At which biaxial strain in the (0001) plane does the density of VAl (WC type) come to 4.64 g/cm³, within 0.01 g/cm³? Calculations with PBEsol in VASP answer the question. A run is possible at -0.75, 0, +0.75 and +1.5 %, and at no setting in between or beyond.

We start at +0.75 % and obtain 4.53 g/cm³. The value so far is too low. Since stretching a crystal usually lowers its density, the search moves to -0.75 %, which gives 4.64 g/cm³. At -0.75 %, with 4.64 g/cm³, the search reaches its target of 4.64 g/cm³. It takes two runs.